## Identifying a crystal among sheets that contain selenium with a required effective electron mass

Among 10 sheets that contain selenium, a crystal with an effective electron mass of 0.515 mₑ, within 0.020 mₑ, is sought. The candidates are calculated individually with LDA in SIESTA 5.4.2. The geometries were not optimised in these runs but taken from relaxations performed with PBE+D3(BJ). The table below lists the minimum direct gap of each candidate, taken from previous calculations.

| candidate | form | minimum direct gap (eV) |
|---|---|---|
| W2SeS3 | single layer | 1.84 |
| WMoSe3S | single layer | 1.58 |
| PtSnSe2S2 | 2 layers | 0.90 |
| Ga5InSe4S2 | 2 layers | 1.48 |
| WMo2Se3S3 | single layer | 1.69 |
| ZrSnSe3S | single layer | 0.95 |
| Bi2Se3 | 3 layers | 0.36 |
| Sb2Te2Se | 2 layers | 0.44 |
| WMoSe4 | single layer | 1.59 |
| Hf2SeS3 | 2 layers | 0.67 |

For sheets that contain selenium, previous results indicate that the effective electron mass is mostly larger where the minimum direct gap is larger. The choice of candidates is guided accordingly. The search starts with Sb2Te2Se, and the result is 0.091 mₑ. The value lies below the target. Moving to a larger minimum direct gap, the next choice is WMo2Se3S3 (minimum direct gap: 1.69 eV), with the result 0.549 mₑ. Drawing a straight line through the last two points gives a minimum direct gap of approximately 1.60 eV. Among the candidates not yet calculated, WMoSe4 (1.59 eV) is nearest, and it gives 0.514 mₑ. Since the value is sufficiently close to the target of 0.515 mₑ, this is the crystal that was being looked for. The search required three runs.